**Target minimum optical phonon frequency of ThRh2Si2 (I4/mmm) and the corresponding biaxial strain in the (100) plane**

The question is at which biaxial strain in the (100) plane the minimum optical phonon frequency of ThRh2Si2 (I4/mmm) comes to 118.41 cm⁻¹, within 0.50 cm⁻¹. It was answered by calculations with PBEsol using the unnamed plane-wave code. Results can be obtained at -1.2, 0, +1.2 and +2.4 %, and at no other settings.

The first run, at +1.2 %, gave 114.36 cm⁻¹.

As the value was too low and the direction of change was not yet known, a second run was made at +2.4 %. It gave 110.23 cm⁻¹.

A linear estimate from the last two runs places the target near 0.0 %. The run was made at 0 %, the closest setting available, and gave 118.27 cm⁻¹.

With this, the target was reached to within the tolerance after three runs in total.